For TiTa (Cmmm), the density depends on the biaxial strain in the (010) plane. The aim is a density of 10.641 g/cm³, within 0.010 g/cm³. We calculate it with PBE in the unnamed plane-wave code. The choice of setting is limited. A run can be made at -1, -0.5, 0, +0.5 and +1 % only.

The first setting is 0 %. It gives 10.735 g/cm³. The current value is too high. We recall that stretching a crystal usually lowers its density. This points to +1 % as the next setting, and the calculation gives 10.642 g/cm³. This lies within the tolerance of the target, so the search ends.